Sought is a crystal among 16 crystals of space group Imm2 whose density is 4.66 g/cm³ (within 0.10 g/cm³). Candidates are calculated one after the other with GFN1-xTB, using tblite 0.8.0.

The mean atomic mass is already known for each candidate and is listed below.

```
candidate   mean atomic mass (u)
Si4Ge3SnC2                 47.30
NbWMo2S8                   60.43
In5AsP3N                   75.60
SiGeSn                     73.14
In3As2P                    87.55
NbMo3Se8                   84.38
SiGe3                      61.49
Si2Ge4Sn3C                 71.48
B3SbN4                     26.28
ZrSi4C5                    26.36
Ga3As2P                    65.00
Si3GeSn2                   65.72
Si3Sn2                     64.33
Al3As2P                    43.63
Si4GeSn                    50.61
Al4GaAs5                   55.23
```

Previous calculations on crystals of space group Imm2 mostly show a higher density for those with a higher mean atomic mass. The search was guided accordingly.

First, Si4Ge3SnC2 is tried, giving 4.36 g/cm³. Too low a value is found, so the search moves to a higher mean atomic mass. For Si4GeSn, with 50.61 u, 3.52 g/cm³ is obtained. Against the rule of thumb, Si4GeSn led further from the target, which shows that more than the mean atomic mass matters. The search is continued nonetheless. Since the value is too low, a higher mean atomic mass is looked for. SiGeSn (73.14 u) is chosen and gives 4.72 g/cm³. With this, the sought crystal is found, and no further candidates were calculated.